Matching a required effective hole mass within a set of crystals that contain aluminium

Target: an effective hole mass of 0.23 mₑ, within 0.04 mₑ, among 14 crystals that contain aluminium. Each candidate is calculated with r2SCAN+D3(BJ) in VASP, one after the other.

Earlier calculations provide the minimum direct gap for the candidates as follows.

| candidate | minimum direct gap (eV) |
|---|---|
| GaAlP2 (Cm) | 2.12 |
| Al4B4AsN7 (Pmm2) | 1.59 |
| AlInP2 (P-4m2) | 2.14 |
| AlGaB2N4 (Cm) | 4.52 |
| AlIn7S8 (Cm) | 1.49 |
| Al6Te2Se3S (Cm) | 1.55 |
| AlGa2BN4 (Pmm2) | 2.76 |
| AlSnTe3 (P-31m) | 1.07 |
| AlB3N4 (P-6m2) | 3.07 |
| AlAuSe2 (I-42d) | 0.67 |
| Al2SbAs (P-4m2) | 1.05 |
| AlB6N7 (Fmm2) | 4.24 |
| Al2GaB3N6 (P-6m2) | 2.07 |
| Al3In2As5 (R3m) | 1.32 |

In crystals that contain aluminium, the effective hole mass is mostly larger when the minimum direct gap is larger, as earlier results show. The search uses this trend to pick candidates.

For AlInP2, the first candidate, the result is 0.29 mₑ. Too high. The next candidate, Al2GaB3N6, has a smaller minimum direct gap of 2.07 eV and gives 0.53 mₑ. Contrary to the rule of thumb, Al2GaB3N6 lies further from the target, which shows that minimum direct gap alone does not decide. The search goes on. With the value too high, Al3In2As5 follows, with a smaller minimum direct gap of 1.32 eV. It yields 0.21 mₑ. That is within the tolerance, which ends the search with this crystal.